To find the biaxial strain in the (0001) plane at which MgZnO2 (P3m1) has a density of 4.26 g/cm³, within 0.01 g/cm³, a series of AM05 calculations was run in SIESTA. Only the settings -3.6, -2.4, -1.2 and 0 % were available for the runs.

We start at −2.4 %, where the calculation yields 4.33 g/cm³.

At this point the result is too high. It is known that stretching a crystal usually lowers its density. This points the search toward −1.2 %, where the value is 4.26 g/cm³. Since this falls within the tolerance, the search is finished.